# Screening crystals of three elements by effective electron mass

The aim was to find, among 10 crystals of three elements, one whose effective electron mass is 1.83 mₑ to within 0.05 mₑ, calculating candidates one after another with SCAN in VASP 6.6.1. The geometries used here come from earlier relaxations with PBE. For each candidate the minimum direct gap is already known from earlier calculations:

```
candidate	structure	minimum direct gap (eV)
SnSiO4	I-4	3.88
MoTe2O9	Cmmm	1.45
ScInO3	R32	3.49
Si4SnC5	R3m	2.38
MgCO3	Pnma	5.25
ZrHfO4	Pc	4.30
Lu2InN3	Immm	1.95
Ca2Bi2O5	P2_1/c	2.22
Zn3SnO4	P3m1	0.73
Al3Ga4As7	R3m	0.83
```

For crystals of three elements, earlier results show a larger effective electron mass mostly where the minimum direct gap is larger, so this trend guides the search.

The first candidate is Lu2InN3, whose effective electron mass comes out as 0.39 mₑ. This is too low, so we turned to a crystal with a larger minimum direct gap: MgCO3, whose minimum direct gap is 5.25 eV, gives 1.84 mₑ. At 1.84 mₑ, MgCO3 meets the target, which completes the search.